Searching crystals that contain yttrium for a wanted volume per atom

The aim is to find, among 9 crystals that contain yttrium, a crystal whose volume per atom is 23.514 Å³ within 0.500 Å³. We calculate one candidate after another, using vdW-DF-cx in SIESTA 5.4.2.

For every candidate we already know the mean atomic mass, given in the following table.

| candidate | mean atomic mass (u) |
|---|---|
| YAl3 (Cu3Au type) | 42.46 |
| Cs2Y2Hg2Se5S (Amm2) | 105.98 |
| YHg (CsCl type) | 144.75 |
| LaYO3 (P3m1) | 55.16 |
| YSc6InN8 (Cmmm) | 36.59 |
| YCBr (C2/m) | 60.27 |
| Cs2Y2Hg2SeS5 (Amm2) | 90.34 |
| LaYCl6 (P-6) | 55.06 |
| YIO (P4/nmm) | 77.27 |

To choose the next candidate, we rely on a trend seen in earlier results for crystals that contain yttrium: a higher mean atomic mass mostly comes with a larger volume per atom.

1. Our first choice is Cs2Y2Hg2SeS5. Its volume per atom is 28.200 Å³.
2. The result is above the target, so we pick a crystal with a lower mean atomic mass. YCBr, at 60.27 u, gives 21.200 Å³.
3. Going by a linear estimate through the last two results, the target lies at a mean atomic mass near 70.21 u. Among the remaining crystals, YIO is closest with 77.27 u, and it gives 23.187 Å³.

The value agrees with the target within the tolerance, and the search is complete after three runs.